**Ti5NbN6 (P-3m1): finding the strain along [1-100] under uniaxial stress that gives the wanted volume per atom**

We calculate the volume per atom of Ti5NbN6 (P-3m1) with r2SCAN in VASP at several values of the strain along [1-100] under uniaxial stress, and stop when it reaches 9.765 Å³ within 0.005 Å³. At present the workflow accepts just the settings 0, +0.75, +1.5 and +2.25 %.

We begin with a run at 0 %, which gives 9.728 Å³. The last run leaves the value too low. It is known that stretching a crystal usually gives it more volume. Accordingly, the next run takes +0.75 %, giving 9.764 Å³. This falls within the tolerance, which completes the search in two runs.